Calculations with PBEsol, performed in the unnamed code, are used to locate the share of P replaced by As at which Cd2SiGeP4 (I-4) has a maximum zone-centre vibration frequency of 435.5 cm⁻¹, within 4.0 cm⁻¹. Calculations are available only at the following settings: 0, 25, 50, 75 and 100 %.

The first run, at 25 %, gives 456.5 cm⁻¹. The value exceeds the target. Since one point alone gives no direction, a further run follows at 0 %, yielding 459.4 cm⁻¹. The step took the value further from the target, so 75 %, on the opposite side, is tried next. It returns 435.7 cm⁻¹. The value is acceptably close to 435.5 cm⁻¹, and no further runs are required.

The following table summarises each of these runs in turn, from the first to the last.

| share replaced (%) | max. vibration at Γ (cm⁻¹) |
|---|---|
| 25 | 456.5 |
| 0 | 459.4 |
| 75 | 435.7 |